Using r2SCAN in VASP 6.6.1, we go through 11 crystals of space group F-43m one by one, looking for a volume per atom of 24.30 Å³ within 0.50 Å³.

For every candidate, the mean atomic mass is known in advance. Here they are:

| candidate | mean atomic mass (u) |
|---|---|
| Ni2AuSn | 108 |
| Co4NiCuS8 | 44 |
| BaSrHfNbO6 | 59 |
| TaW2Mo | 161 |
| TiAlIr4 | 141 |
| Mg2InTl | 92 |
| MgSc4ZnO8 | 28 |
| Ag8S | 99 |
| TiAlNi4 | 52 |
| ZnIn4CdS8 | 64 |
| Sc4MnZnSe8 | 67 |

Among crystals of space group F-43m, a higher mean atomic mass has mostly gone with a larger volume per atom in earlier results. We use that to guide the choice.

To start, we calculate ZnIn4CdS8 and get 22.42 Å³.

Below the target. Mg2InTl has a higher mean atomic mass, 92 u, and gives 24.76 Å³.

That matches the target of 24.30 Å³, and the search ends after two runs.